For Na3BN2 (P2_1/c), the volume per atom depends on the biaxial strain in the (100) plane. This search finds the biaxial strain in the (100) plane that gives a volume per atom of 13.757 Å³, within 0.020 Å³. The calculations are done with r2SCAN in VASP. The available settings are limited to -1.6, -0.8, 0, +0.8 and +1.6 %.

The search starts at 0 %. The result is 13.540 Å³. The value so far is too low. Since stretching a crystal usually gives it more volume, the next setting is taken from the side this points to. That setting is +0.8 %. It gives 13.691 Å³. The last step fell short. The search continues past it, at +1.6 %. The calculation gives 13.813 Å³. For +0.8 % and +1.6 %, the two results lie on opposite sides of 13.757 Å³. These settings are neighbours, so no setting in between can be tried. Neither result is within the tolerance. The closer one is 13.813 Å³, from +1.6 %. Linear interpolation gives an estimate of about +1.23 %.